We are looking for a crystal among 14 crystals of space group Cm whose formation energy is -2.60 eV/atom to within 0.10 eV/atom. The formation energy is calculated for one candidate after another, using PBE in Quantum ESPRESSO 7.5. The table below lists the volume per atom for each candidate, taken from earlier calculations.

```
candidate    volume per atom (Å³)
Ta3Si5Ge                     15.0
AlInO3                       11.7
Zn2Al3GaO8                   10.4
Ti3GeO8                      11.9
Al3Ga2As3N2                  17.6
CdSiGe2S5                    20.8
Ti7TaSiC3                    14.9
SiGe                         22.0
Sc3AlO6                      11.5
Si2GeC                       15.2
Ti2Nb3CrN6                   10.1
Bi7As3                       32.6
Y2In3BP6                     24.1
HfNb2GeO8                    14.3
```

To choose among the candidates, we relied on a trend seen in earlier results for crystals of space group Cm: a larger volume per atom mostly goes with a higher formation energy.

The first candidate is Sc3AlO6, and its formation energy comes out as -3.29 eV/atom.

The result is below the target. Following the rule of thumb, we turn to a larger volume per atom and try Si2GeC (15.2 Å³), which gives 0.19 eV/atom.

If the result changes linearly with the volume per atom through the last two points, the target lies at about 12.2 Å³. We therefore take Ti3GeO8, whose volume per atom of 11.9 Å³ is the closest left, and get -2.66 eV/atom.

That matches the target of -2.60 eV/atom, and so this crystal is the one sought. The search took three runs in total.